**Determination of the pressure at which LaAlO3 (R-3c) attains a target band gap**

For LaAlO3 (R-3c), the pressure giving a band gap of 4.359 eV, with a tolerance of 0.004 eV, was searched for. The calculations were carried out at the r2SCAN level using VASP 6.6.1. The accessible settings are restricted to 0, 3, 6, 9 and 12 GPa, and no runs are possible at any other value.

Initially, 0 GPa was used, and 4.397 eV was obtained. A value above the target was obtained in the first run, which used a setting at one end of the range. The search is therefore continued on the one remaining side, with 3 GPa. The result is 4.378 eV. According to a straight line through the last two runs, the target lies at about 6.0 GPa. The closest setting available, 6 GPa, gave 4.357 eV. This lies within the tolerance, and the search is ended.

A record of the runs, in the order in which they were made, is given below.

| pressure (GPa) | band gap (eV) |
|---|---|
| 0 | 4.397 |
| 3 | 4.378 |
| 6 | 4.357 |